This entry searches 10 crystals that contain scandium for one whose elastic constant C13 is 58.52 GPa to within 2.00 GPa. Candidates are calculated one after another with SevenNet-0, using SevenNet.

The following table gives, for each candidate, the mean nearest-neighbour distance obtained in earlier calculations.

| candidate | mean nearest-neighbour distance (Å) |
|---|---|
| GdScO3 (P3m1) | 2.173 |
| ScAuTe2 (R-3m) | 2.671 |
| ScAlCu2O4 (P312) | 1.899 |
| MgScGaC2 (P-4m2) | 2.291 |
| LaScIn2O6 (R3) | 2.149 |
| Sc2SeO2 (I4/mmm) | 2.295 |
| LiSc4Pb (P-6m2) | 2.990 |
| YScTe2 (R-3m) | 2.968 |
| Sc2AlInO6 (R3) | 1.997 |
| Sc2Al3GaIn2O12 (R3) | 1.950 |

Within crystals that contain scandium, previous results suggest that a larger mean nearest-neighbour distance usually comes with a lower elastic constant C13, so the mean nearest-neighbour distance serves as a guide.

First to be calculated is LaScIn2O6, which comes out at 88.11 GPa. That is too high, so a crystal with a larger mean nearest-neighbour distance is chosen next: ScAuTe2, whose mean nearest-neighbour distance is 2.671 Å. It gives 40.73 GPa. The value is too low, which points to a smaller mean nearest-neighbour distance. The next choice, MgScGaC2 at 2.291 Å, yields 58.83 GPa. This meets the target of 58.52 GPa within the tolerance, so this crystal is the match, after three runs.